This section asks what share of Li replaced by Na brings the density of LiAlO2 (P4_12_12) to 2.613 g/cm³. A tolerance of 0.004 g/cm³ applies, and the calculations use PBEsol in VASP 6.6.1. Runs can be carried out at 0, 25, 50, 75 and 100 %, and at no other setting.

At 100 %, the first calculation gives 2.703 g/cm³.
The opening run, at an outermost setting, returned a value above the target. All remaining candidates lie on one side of it. The search continues with 50 %, which gives 2.645 g/cm³.
Drawing a straight line through the two latest points places the target near 22 %. The run is made at 25 %, the nearest available setting, and gives 2.622 g/cm³.
Since the last step fell short, the setting is pushed further to 0 %. The result is 2.612 g/cm³.
This result is within the tolerance. No further run is needed.
An interpolation between the runs places the exact value of 2.613 g/cm³ near 2.5 %.